We searched for the biaxial strain in the (001) plane that brought the mean nearest-neighbour distance of Ca (fcc) to 3.679 Å, to within 0.009 Å, using PET-OMAD-S calculations in UPET. Only a fixed set of settings was available for the simulations: -4.5, -3, -1.5 and 0 %.

A first calculation at 0 % yielded 3.855 Å. With the current value too high, the search drew on a basic fact: stretching a crystal usually moves its atoms apart. Following it, the next run was made at −1.5 % and gave 3.797 Å. A straight line through the last two runs reached the target at about −4.6 %. The nearest available setting was −4.5 %, which gave 3.681 Å. The value was within the tolerance of the target, which ended the search after three runs.